This section finds the biaxial strain in its plane at which Zr2Se3S (single layer) has a minimum direct gap of 0.26 eV, within 0.03 eV. The runs use PBEsol in VASP. Runs are available only at -1.5, 0, +1.5 and +3 %.

At +1.5 %, the first run gives 0.64 eV.

This is above the target. A second run, at -1.5 %, is needed to find the direction. It gives 0.26 eV.

This meets the target of 0.26 eV within the tolerance. The search is complete.